We look for a crystal among 16 crystals of three elements whose Debye temperature is 191.8 K, to within 10.0 K. Each candidate is calculated in turn, using PET-OMAD-S in UPET.

The candidates and their volumes per atom, known from earlier calculations, are shown in the table below.

| candidate | volume per atom (Å³) |
|---|---|
| MgZn3S4 (P-43m) | 20.020 |
| AlCuPt (Imm2) | 13.362 |
| Li3ScPd4 (Im-3m) | 13.987 |
| ZrZnCu2 (Heusler) | 14.346 |
| AlCu2Ag (Pm) | 13.628 |
| Pb4Se3S (Pm-3m) | 27.782 |
| Cd3SnS4 (Pm-3m) | 20.484 |
| Mg4GaSb (R-3m) | 23.893 |
| Al2AsP (P2_13) | 19.765 |
| Si2BP (I-42d) | 15.043 |
| LaY2Se3 (Immm) | 24.383 |
| Zr3Hf4N7 (R-3m) | 11.550 |
| Y3ZnAg2 (P-3m1) | 22.625 |
| In5Sb4As (R3m) | 33.309 |
| Zn2CdO3 (P3m1) | 13.093 |
| SiGe3Sn2 (Imm2) | 26.012 |

The choice of candidates follows a trend seen in earlier results for crystals of three elements. In these, a larger volume per atom usually comes with a lower Debye temperature. The calculation for Cd3SnS4 comes first. It yields 282.9 K. The value is above the target. The next candidate needs a larger volume per atom. LaY2Se3 has 24.383 Å³ and gives 229.4 K. The target is estimated at a volume per atom of about 27.123 Å³ by a straight line through the last two points, and Pb4Se3S, with 27.782 Å³, is the closest remaining choice. It gives 182.2 K. This is the crystal that was looked for. No further candidates need to be checked.